### Screening mercury-doped crystals for a chosen substitution energy

The question was which of 12 mercury-doped crystals came to a substitution energy of 3.802 eV, within 0.200 eV. Candidates were calculated one after the other with LDA in VASP.

Values of distance to the site's neighbours from earlier calculations, one per candidate:

| candidate | crystal structure | defect | mean distance to neighbours (Å) |
|---|---|---|---|
| AuPd | R-3m | Hg-doped, cell of 32 atoms | 2.8108 |
| Al5GaPN5 | P3m1 | Hg-doped, cell of 36 atoms | 2.2439 |
| AlGaIn2As4 | R3m | Hg-doped, cell of 32 atoms | 2.5795 |
| Sc3InN4 | Cmmm | Hg-doped, cell of 32 atoms | 2.3712 |
| Sc3AlInN5 | R3m | Hg-doped, cell of 40 atoms | 2.3012 |
| LiAgCl2 | I4_1/amd | Hg-doped, cell of 32 atoms | 2.8333 |
| RbLiO | P6_3/mmc | Hg-doped, cell of 24 atoms | 2.3077 |
| TiNbAl2Ru4 | P4/mmm | Hg-doped, cell of 32 atoms | 2.6946 |
| GaIn3O6 | R3 | Hg-doped, cell of 40 atoms | 2.2462 |
| Al4AsP3 | Amm2 | Hg-doped, −1.2% biaxial strain in the (001) plane, cell of 32 atoms | 2.5101 |
| AlIn2Sb2As | Imm2 | Hg-doped, cell of 30 atoms | 2.6937 |
| CuAuO | Cmme | Hg-doped, cell of 24 atoms | 2.4818 |

Guide for the choice: in earlier results for mercury-doped crystals, those with a larger distance to the site's neighbours mostly had a lower substitution energy.

Started with Hg-doped AlGaIn2As4, which gave 1.181 eV. To bring the value up toward the target, a smaller distance to the site's neighbours was tried: Hg-doped RbLiO, at 2.3077 Å, which gave 3.685 eV. That matched the target of 3.802 eV within the tolerance, and the search among crystals stopped here.